Which of 16 films that contain aluminium reaches an ionisation energy of 4.88 eV, within 0.09 eV? To answer this, I computed the ionisation energy of one candidate at a time with PBEsol in the unnamed code.

The following table gives the previously calculated band gap for each candidate.

```
candidate,crystal structure,film,band gap (eV)
Zn7Al7As2P5S7(11-20),–,"13 Å, As at the surface",1.67
AlGaInAs3(10-10),–,"7 Å, As at the surface",0.89
AlGa2In3P6(100),C2,6.0 Å,0.72
Sc5Al5In10As4N16(010),–,"8 Å, As at the surface",1.06
AlGa2In2As5(11-20),R3m,8.2 Å,1.04
Al3P2N(110),–,"12 Å, N at the surface",0.55
ScAlGaN3(11-20),P3m1,4.8 Å,1.40
Sc4AlN5(010),Immm,4.4 Å,0.73
Sc2AlCu3O6(11-20),–,"10 Å, Al at the surface",2.19
AlGa2N3(100),Imm2,7.9 Å,1.79
Sc3AlN4(010),C2/m,4.6 Å,0.35
GaAlSb2(110),I-42d,13.0 Å,0.54
AlAs(110),zinc blende,14.1 Å,0.74
Al2Ga3As5(11-20),R3m,6.0 Å,0.16
TaAlO4(010),Pbcn,11.3 Å,3.38
AlGa2Sb3(110),C222_1,5.8 Å,0.36
```

The choice of candidates was guided by earlier results for films that contain aluminium, in which a larger band gap was mostly accompanied by a higher ionisation energy. The first candidate was Zn7Al7As2P5S7(11-20), for which I obtained an ionisation energy of 5.77 eV. That is too high. Moving to a smaller band gap, I calculated AlAs(110), whose band gap is 0.74 eV, and found 5.36 eV. The result lies above the target, which calls for a smaller band gap. I took Sc3AlN4(010), at 0.35 eV, and its calculation gave 3.63 eV. A linear estimate from the last two results places the target near a band gap of 0.63 eV. The nearest remaining candidate is Al3P2N(110), with 0.55 eV, which gave 4.83 eV. The crystal thus meets the criterion, and the search was complete after four runs.